At which biaxial strain in the (11-20) plane does the density of InCo3SnS2 (R-3m) come to 7.01 g/cm³, within 0.02 g/cm³? This is determined with PET-OMat-S in UPET. Calculations are available for -1.5, 0, +1.5 and +3 % only.

Starting at 0 %, a value of 7.15 g/cm³ is obtained. So far the value is too high. +1.5 % is tried next, since stretching a crystal usually lowers its density. It gives 7.00 g/cm³. This is within the tolerance, and the search is ended.